The aim is to find which of 11 crystals that contain cadmium has a band gap of 2.58 eV, within 0.08 eV. The band gap is calculated for one candidate at a time with r2SCAN in the unnamed plane-wave code. Earlier calculations give the formation energy for every candidate, as shown in the following table.

| candidate | formation energy (eV/atom) |
|---|---|
| Mg4Cd3O7 (R-3m) | -2.18 |
| InCdSbS (R3m) | -0.47 |
| Cd3SeS2 (P-3m1) | -0.71 |
| CdSn4Te5 (I4) | -0.29 |
| Mg4CdHg5Te10 (C2) | -0.57 |
| Mg2Zn2CdSe5 (I-4m2) | -1.06 |
| Li2CdSiTe4 (I-4) | -0.64 |
| Zn2CdSb2P4 (P-42m) | 0.17 |
| Cd3Br4F2 (I4/mmm) | -1.45 |
| Zn2CdHg3Te3S3 (Cm) | -0.42 |
| MgCd3S4 (I-42m) | -1.04 |

The candidates are crystals that contain cadmium. For such crystals that contain cadmium, earlier results link a higher formation energy with a smaller band gap in most cases. The choice relies on this link. For the first candidate, Mg2Zn2CdSe5, the band gap comes out as 1.99 eV. The result is too low, so the next candidate has a lower formation energy: Cd3Br4F2, at -1.45 eV/atom. It gives 2.55 eV. The result matches the target of 2.58 eV within the tolerance, so this crystal is the one sought.